At what biaxial strain in the (100) plane does the volume per atom of Si3GeO8 (C2) come to 14.31 Å³ within 0.03 Å³? I determined this with PBEsol calculations in VASP 6.6.1. The available runs cover -2.4, -1.6, -0.8 and 0 % and nothing in between.

At 0 % the result is 14.77 Å³.

With the value too high, I used what is known from physics: stretching a crystal usually gives it more volume. That pointed me to -1.6 %, and the run gave 14.32 Å³. That is within the tolerance, so I ended the search here after two runs.